**Picking a crystal from crystals of space group P3m1 by its minimum direct gap**

Which of these 10 crystals of space group P3m1 has a minimum direct gap of 0.64 eV, within 0.10 eV? I calculated the minimum direct gap with LAK in VASP, one candidate at a time. I used structures that had already been relaxed with PBEsol. The candidates, with their known mean atomic mass:

| candidate | mean atomic mass (u) |
|---|---|
| CsRbSnF6 | 50.12 |
| AuSbO2 | 87.68 |
| GaInN2 | 53.14 |
| Zn2CdHgS4 | 71.50 |
| YAlN2 | 35.98 |
| ZnHgSe2 | 105.98 |
| Si7SnC8 | 25.71 |
| Zn3Be3Se5S | 54.17 |
| AlGaIn2N4 | 47.80 |
| Mg3Zn3Se5S | 58.00 |

Earlier results for crystals of space group P3m1 show that those with a higher mean atomic mass mostly have a smaller minimum direct gap. I used this to guide the choice. I began with Si7SnC8 and got 3.16 eV. Above the target, so I went to a higher mean atomic mass. Mg3Zn3Se5S (58.00 u) gives 2.77 eV. Since the result is above the target, I picked AuSbO2, with a higher mean atomic mass of 87.68 u. Its result is 1.79 eV. To bring the value down I chose ZnHgSe2, with a higher mean atomic mass (105.98 u). It gives 0.60 eV. That matches the target of 0.64 eV within the tolerance, so this crystal is the one, found after four runs.